From 12 films with (010) faces, find one with an ionisation energy of 7.955 eV, to within 0.090 eV. Candidates are calculated singly with PBEsol in GPAW 26.7.0. From earlier calculations, the candidates have the band gaps shown in the table.

```
candidate         crystal structure    film  band gap (eV)
Zn2BeSeS2(010)                 Imm2  16.7 Å           2.58
SiGeO4(010)                      Pc   7.1 Å           3.05
Al5InAs3P3(010)                  Cm   6.0 Å           0.37
CdHg2Te3(010)                  Imm2  13.8 Å           0.61
MgZnO2(010)                  Pmc2_1   5.6 Å           2.10
MgGeAs2(010)                 Pna2_1   8.4 Å           1.06
GeSnS2(010)                      Cm   7.8 Å           0.81
Mg3ZnCd2Te6(010)                 Cm   6.8 Å           1.88
Si6GeC(010)                      Cm   3.7 Å           0.70
Ba2LaSbO6(010)                 C2/m   6.1 Å           2.01
GeTe2O6(010)                 P2_1/c  10.3 Å           2.52
Al2GaAs3(010)                  Imm2   6.0 Å           0.22
```

Guide for the choice: in earlier results for films with (010) faces, the ionisation energy is mostly higher where the band gap is larger.

First comes Ba2LaSbO6(010). Its ionisation energy is 4.550 eV. Too low. Next is SiGeO4(010), chosen for its larger band gap of 3.05 eV, and it gives 7.954 eV. Match found. The search is complete after two runs.